The question here is which of 11 crystals of space group P1 has a mean nearest-neighbour distance of 2.2984 Å, within 0.0400 Å. The mean nearest-neighbour distance is calculated for one candidate at a time with PBEsol in VASP. Already known for all candidates, the mean atomic mass is collected in the table below.

| candidate | mean atomic mass (u) |
|---|---|
| TaNbV2O10 | 38.27 |
| AlGa6InAs2P6 | 55.99 |
| Sn5Pb3Te4Se2S2 | 121.73 |
| Cd4HgTe4Se | 123.96 |
| GeSnBi2Te5 | 138.59 |
| Ta4Nb2C2N | 105.29 |
| Mg2Zn4CdSnO8 | 41.83 |
| Ta3NbO10 | 56.84 |
| AlIn4SbAsP3 | 77.59 |
| Li6Sb2Se3S3 | 44.16 |
| Al2Ga4As5P | 61.54 |

Among crystals of space group P1, a higher mean atomic mass has mostly gone with a larger mean nearest-neighbour distance in earlier results, and the choice of candidates follows this.

A first calculation for Li6Sb2Se3S3 yields 2.4886 Å. With the value too high, TaNbV2O10 follows, having a lower mean atomic mass of 38.27 u. It gives 1.7789 Å. Next comes Mg2Zn4CdSnO8, chosen for its higher mean atomic mass of 41.83 u because the last result was too low, and it yields 2.0025 Å. After three runs, the search ends without a match. Going by the results so far and the rule that guided the search, the wanted crystal should have a mean atomic mass between 41.83 u and 44.16 u, yet none of the untried candidates falls in that range. The closest result was that of Li6Sb2Se3S3, with 2.4886 Å.